Using PET-OMAD-S in UPET 0.3.1, I looked for the pressure at which the lattice parameter a of Al2SiO5 (P-1) equals 5.5549 Å to within 0.0020 Å. I could only run the calculations at 0, 1.5, 3 and 4.5 GPa, so the answer has to come from those settings.

I began with 0 GPa, which gives 5.5860 Å. So far the value was too high. It is well established that pressure usually shortens the lattice parameters, so the next setting to try was 1.5 GPa, and it gave 5.5695 Å. Drawing a straight line through the last two results, I expect the target near 2.8 GPa. I ran the closest available setting, 3 GPa, and got 5.5537 Å. Since this is within the tolerance, there was no need for another run.